## Screening crystals of space group Cmmm for a target formation energy

We search 12 crystals of space group Cmmm for a formation energy of −2.09 eV/atom, within 0.10 eV/atom, with one PBEsol calculation in VASP 6.6.1 per candidate. The mean atomic mass of each candidate is already known:

\begin{tabular}{lr}
\hline
candidate & mean atomic mass (u) \\
\hline
MgZrInNi2 & 69.55 \\
TiMnO4 & 27.80 \\
NbV3O8 & 31.14 \\
LaNi2Cu3 & 74.49 \\
Si3SnO8 & 27.58 \\
TaW4Mo3 & 150.52 \\
LaGaInNi & 95.54 \\
V3RuO8 & 31.82 \\
NbWS4 & 67.50 \\
MnFe3 & 55.62 \\
Hf3TiSe8 & 101.26 \\
Zr2InNiAu & 110.59 \\
\hline
\end{tabular}

The choice uses the trend found earlier for crystals of space group Cmmm: a higher mean atomic mass mostly comes with a higher formation energy.

The search begins with TiMnO4, with a formation energy of −2.44 eV/atom. Being too low, the result calls for a higher mean atomic mass. V3RuO8, with 31.82 u, gives −2.15 eV/atom. The search therefore ends here, with this crystal as the one sought.